We look for the strain along [001] under uniaxial stress that brings the effective hole mass of ZnCdC4S4N4 (I-4) to 4.183 mₑ (tolerance 0.040 mₑ), using PBEsol in GPAW. Runs are possible only at -1.2, 0, +1.2 and +2.4 %.

A run at 0 % opens the search with 3.951 mₑ. The value lies below the target, and a single point gives no direction. We therefore try +2.4 % and get 4.579 mₑ. A straight line through the last two results puts the target at roughly +0.9 %. At +1.2 %, the nearest setting available, the value is 4.195 mₑ. The value falls within the tolerance. No further run is needed.